Searching crystals of two elements for a given longitudinal speed of sound

Out of 16 crystals of two elements, we want the one with a longitudinal speed of sound of 4.98 km/s, give or take 0.10 km/s. Each candidate gets its own PET-OMat-S run in UPET 0.3.1.

First, the mean nearest-neighbour distance of each candidate. These come from earlier calculations.

<table>
<tr><th>candidate</th><th>structure</th><th>mean nearest-neighbour distance (Å)</th></tr>
<tr><td>Nb2N3</td><td>P-3m1</td><td>1.8642</td></tr>
<tr><td>SnAs</td><td>rock salt</td><td>2.8983</td></tr>
<tr><td>Cr5Ni</td><td>Cmmm</td><td>2.4389</td></tr>
<tr><td>Co7Rh</td><td>C2/m</td><td>2.4815</td></tr>
<tr><td>MnF2</td><td>rutile</td><td>2.1478</td></tr>
<tr><td>TaB2</td><td>P6/mmm</td><td>2.0094</td></tr>
<tr><td>Sn3N4</td><td>P6_3/m</td><td>2.0505</td></tr>
<tr><td>NiGe</td><td>NiAs type</td><td>2.4362</td></tr>
<tr><td>TaNb</td><td>Cmmm</td><td>2.8646</td></tr>
<tr><td>MgAg</td><td>CsCl type</td><td>2.8872</td></tr>
<tr><td>FeCo4</td><td>C2/m</td><td>2.4663</td></tr>
<tr><td>Co3Ge</td><td>Cu3Au type</td><td>2.5230</td></tr>
<tr><td>FePd</td><td>WC type</td><td>2.6712</td></tr>
<tr><td>YGa2</td><td>P6/mmm</td><td>2.6853</td></tr>
<tr><td>BeSe</td><td>zinc blende</td><td>2.2428</td></tr>
<tr><td>Si5Pb</td><td>P-1</td><td>2.4064</td></tr>
</table>

Earlier results on crystals of two elements tell us something. Mean nearest-neighbour distances and longitudinal speeds of sound mostly move in opposite directions there. A larger mean nearest-neighbour distance points to a lower longitudinal speed of sound. That guides the search.

1. The first run is Co7Rh, and it gives 5.48 km/s.
2. Above target. Next is YGa2, whose mean nearest-neighbour distance is larger, at 2.6853 Å. We get 4.70 km/s.
3. From the last two points, a straight line gives a mean nearest-neighbour distance of roughly 2.6121 Å. FePd is closest among the rest, at 2.6712 Å. We get 4.99 km/s.

That is within the tolerance of the target. So we have found it, after three runs.